Here the task is to pick, out of 10 crystals of four elements, one whose formation energy is -3.315 eV/atom, within 0.100 eV/atom. Each candidate is run separately with PBEsol in the unnamed code.

For each candidate, the mean nearest-neighbour distance is available from earlier calculations:

```
candidate,structure,mean nearest-neighbour distance (Å)
ZnBe2Cd3Te6,P1,2.542
Ta2WCN2,P-6m2,2.183
MgPbAsP,I2_12_12_1,2.579
ZrHf2NbN4,P4/mmm,2.219
Ni2CuAuSn4,P2/m,2.571
MgHg3S2O2,P3m1,2.285
Ba2TiSnO6,Pmm2,2.127
CoRuSiGe,P2_1,2.343
Na3Y2ScO6,C2/m,2.240
ScHfTaO6,P4_2nm,2.010
```

Earlier results for crystals of four elements show that those with a larger mean nearest-neighbour distance mostly have a higher formation energy, which helps guide the choice.

1. First up is Ta2WCN2, which gives -0.757 eV/atom.
2. With the last result too high, ScHfTaO6 follows (mean nearest-neighbour distance 2.010 Å, which is smaller), and it gives -3.330 eV/atom.

This crystal matches -3.315 eV/atom within tolerance, which ends the search.